The biaxial strain in the (0001) plane is adjusted until the density of Ba2Hf2P3Cl3 (P-6m2) lies within 0.02 g/cm³ of 6.23 g/cm³. Each run uses PBEsol as implemented in GPAW. The calculations are available only at the following settings: -4.5, -3, -1.5 and 0 %.

The initial setting is −1.5 %. It gives 5.94 g/cm³.

The last result was too low. The correction follows from the fact that stretching a crystal usually lowers its density. The next run was made at −4.5 %. This gave 6.22 g/cm³.

This result lies within the tolerance, so the search ends here.